Crystals that contain tin with a target mean nearest-neighbour distance: a computational search

To identify which of 11 crystals that contain tin has a mean nearest-neighbour distance of 2.0646 Å within 0.0200 Å, we compute the mean nearest-neighbour distance of individual candidates sequentially with SevenNet-l3i5 in SevenNet.

For every candidate, the mean atomic mass is available beforehand and is summarized in the table.

```
candidate           mean atomic mass (u)
ZnSnN2 (Pmc2_1)                       53
Ni5CuSn6 (P-3m1)                      89
Zn4SnO5 (I-4)                         46
Ni3AgSn2Sb (Cm)                       92
Sn4TeS7 (R3m)                         69
GeSnPb3C3 (Pmm2)                     106
CdSnAs2 (I-42d)                       95
SnSiO4 (I4_1md)                       35
SnC (rock salt)                       65
HfSnPb4Sb2O13 (Cm)                    75
Sr2HfSnO6 (I4/m)                      57
```

Earlier results for crystals that contain tin show that those with a higher mean atomic mass mostly also have a larger mean nearest-neighbour distance. This tendency guides the choice of candidates. Calculation of the mean nearest-neighbour distance of Ni5CuSn6, the first candidate, gives 2.5666 Å. The result being too high, the search proceeds to Zn4SnO5, whose mean atomic mass of 46 u is lower. It returns 2.0468 Å. With this result, the desired crystal has been found after two runs in total.